The question for TiNi (P4/nmm) is which biaxial strain in the (001) plane puts its mean nearest-neighbour distance at 2.497 Å, allowing 0.001 Å either way. We find out with PBEsol calculations in VASP. The settings available for the runs were 0, +1, +2 and +3 %, and no others.

The first run, at +1 %, gives 2.480 Å. The value so far is too low. Since stretching a crystal usually moves its atoms apart, the next setting should lie on the side that corrects this, so we try +2 %, which gives 2.488 Å. The straight line through the last two points meets the target at roughly +3.1 %. At +3 %, the closest available setting, the result is 2.497 Å. That is close enough to the target of 2.497 Å, and the search stops after three runs.